This section describes a search for the share of Ni replaced by Al that brings the lattice parameter a of NiCuSb2 (P-3m1) to 4.094 Å, within 0.004 Å. All runs use PBEsol in VASP. The set of admissible settings is restricted to 0, 11.11, 16.67 and 25 %.

The first run, at 0 %, gives 4.046 Å. With the first run placed at the limit of the range and its value below the target, the choice of direction is fixed. The workflow proceeds to 11.11 %, for which the result is 4.080 Å. From the last two points, a linear estimate puts the target at roughly 15.7 %. Using 16.67 %, the nearest available setting, the calculation gives 4.096 Å. The result matches the target within the tolerance, and the workflow stops after three runs.